## Reaching a target mean nearest-neighbour distance for WTeO6 (P4/mmm) by adjusting the pressure

Here is our question. At which pressure does the mean nearest-neighbour distance of WTeO6 (P4/mmm) reach 1.8719 Å, within 0.0020 Å? We answer it with r2SCAN calculations in the unnamed code. Only the following settings can be chosen for a run: 0, 5, 10 and 15 GPa.

We begin at 10 GPa. The first run gives 1.8607 Å. The current value is too low. Here the physics helps, since pressure usually brings the atoms closer together. The next setting is therefore 5 GPa. It gives 1.8728 Å. We have hit the target within the tolerance. The search is over. Interpolating between our results gives a more precise estimate. The value 1.8719 Å would be reached at roughly 5.37 GPa.